A search over biaxial strain in the (0001) plane for the wanted density of AlGaIn2O4 (P-31m)

Take AlGaIn2O4 (P-31m). We change its biaxial strain in the (0001) plane until the density is 6.434 g/cm³, within 0.009 g/cm³. The calculations are PBE, done in VASP. Nothing between the listed points is computed. The available settings are -1.5, -1, -0.5 and 0 %.

We start at 0 %. The result is 6.381 g/cm³. Right now we are too low. From physics, stretching a crystal usually lowers its density. So the next run should use -0.5 %. That run gives 6.439 g/cm³. That is close enough to the target. The search took two runs.